The aim is to find, among 10 crystals of space group P-3m1, one with a minimum direct gap of 1.592 eV, within 0.090 eV. Candidates are calculated one by one with rSCAN in GPAW 26.7.0. All geometries come from an earlier relaxation with r2SCAN.

For every candidate the mean atomic mass is known in advance:

| candidate | mean atomic mass (u) |
|---|---|
| YGa5N6 | 43 |
| Pb3Se2S | 135 |
| Ge3Te2Se | 92 |
| YAl5N6 | 26 |
| Li2HfN2 | 44 |
| Li2SnN2 | 32 |
| Si2Ge | 43 |
| YIn5N6 | 62 |
| Pb3Te2Se | 159 |
| Li2TiN2 | 18 |

In earlier results for crystals of space group P-3m1, mean atomic mass and minimum direct gap mostly move in opposite directions. A candidate with a higher mean atomic mass is therefore expected to have a smaller minimum direct gap.

1. The first candidate is Si2Ge, with a minimum direct gap of 1.321 eV.
2. That is too low, so the next candidate has a lower mean atomic mass: YAl5N6, at 26 u. It gives 1.570 eV.

This crystal meets the target of 1.592 eV, and the search ends after two runs.